Finding the biaxial strain in the (111) plane that gives Si3SnC4 (P-43m) the mean nearest-neighbour distance we want

Suppose we want the mean nearest-neighbour distance of Si3SnC4 (P-43m) to be 1.9321 Å, give or take 0.0009 Å. What biaxial strain in the (111) plane is needed? Calculations with PBEsol, using CP2K, will tell us. You cannot pick any setting you like, though. A run can be carried out at -1, -0.5, 0, +0.5 and +1 % only.

The first run, at 0 %, gives 1.9467 Å. So far the value is too high. Since stretching a crystal usually moves its atoms apart, the next setting to try is −1 %, which gives 1.9321 Å. That falls within the tolerance, and the search is complete.